We search 12 films that contain copper for one with a work function of 4.276 eV. A deviation of up to 0.040 eV is accepted. Each candidate is calculated in turn with PBEsol in GPAW.

The following table lists the mean nearest-neighbour distance of the candidates. Each value is taken from earlier calculations.

```
candidate,crystal structure,film,mean nearest-neighbour distance (Å)
Cu2GeSe4(101),I-42m,4.8 Å,2.290
Al6Cu(100),C2/m,16.8 Å,2.691
Al2Cu(001),P2/m,6.5 Å,2.632
CuAu3Sn4(10-10),P-3m1,7.4 Å,2.681
Cu6Ag(001),C2/m,17.2 Å,2.507
Co3Cu2(001),–,"9 Å, Cu at the surface",2.451
CuP2(001),P2_1/c,10.3 Å,2.215
CoCu2(11-20),CdI2 type,6.2 Å,2.398
CrCuSe2(11-20),R3m,5.5 Å,2.369
Fe3Co5Cu2(010),–,"10 Å, Cu at the surface",2.380
ZnCuTe2(11-20),P3m1,8.3 Å,2.510
CuPt(10-10),R-3m,4.7 Å,2.524
```

Among films that contain copper, a larger mean nearest-neighbour distance mostly goes with a smaller work function. Earlier results show this. We use it to choose the next candidate.

The search begins with Fe3Co5Cu2(010), which gives 4.896 eV. The value is too high. We therefore choose a crystal with a larger mean nearest-neighbour distance. That crystal is CuPt(10-10), with 2.524 Å. It gives 5.353 eV. The value for CuPt(10-10) went away from the target. This contradicts the rule of thumb. The mean nearest-neighbour distance is only part of the picture. The search goes on from here. Since the result is too high, the next candidate has a larger mean nearest-neighbour distance. It is CuAu3Sn4(10-10), whose mean nearest-neighbour distance is 2.681 Å. The calculation gives 4.289 eV. This value is close enough to 4.276 eV. The search is complete after three runs.